How the share of Rh replaced by Ru controls the lattice parameter a of Rh (fcc)

We want to know the share of Rh replaced by Ru for which the lattice parameter a of Rh (fcc) comes to 3.7681 Å within 0.0006 Å. Calculations with PBEsol, carried out in Quantum ESPRESSO 7.5, will tell us. The set of possible settings is fixed: runs can be made at 0, 25, 50, 75 and 100 %, but not at any other value.

We begin with a run at 50 %, which gives 3.7720 Å.

Because the result is too high and a single run says nothing about the direction, we add a run at 25 %. The result is 3.7774 Å.

If we draw a straight line through the two most recent results, it meets the target near 68 %. We therefore run at 75 %, the closest setting we can use, and get 3.7685 Å.

This lies within the tolerance of the target, so the search ends here.